Using PBEsol in CP2K 2026.2, we calculate the minimum direct gap of 12 crystals of space group I4mm one at a time until one reaches 4.18 eV, within 0.09 eV.

We begin from the volumes per atom obtained in earlier calculations, shown for each candidate in the table that follows.

| candidate | volume per atom (Å³) |
|---|---|
| YMgGaO4 | 11.541 |
| LaTiAgO4 | 12.938 |
| WSnO5 | 18.861 |
| KLaTiO4 | 13.491 |
| SrYGaO4 | 12.598 |
| HfSnPb2O6 | 14.090 |
| NaLaTiO4 | 12.832 |
| Cs2Tl2BrCl5 | 34.902 |
| RbLaTiO4 | 16.373 |
| BaSrTi2O6 | 12.464 |
| CaYGaO4 | 12.015 |
| HfTiPb2O6 | 13.137 |

Within crystals of space group I4mm, those with a larger volume per atom have in earlier results mostly shown a smaller minimum direct gap, so the volume per atom serves as a guide when choosing among the candidates.

HfSnPb2O6 is calculated first, and its minimum direct gap is 2.56 eV. The value is too low. A smaller volume per atom should help, so we take CaYGaO4, whose volume per atom is 12.015 Å³, and obtain 4.26 eV. This is the crystal we were looking for, so the search ends here after two runs.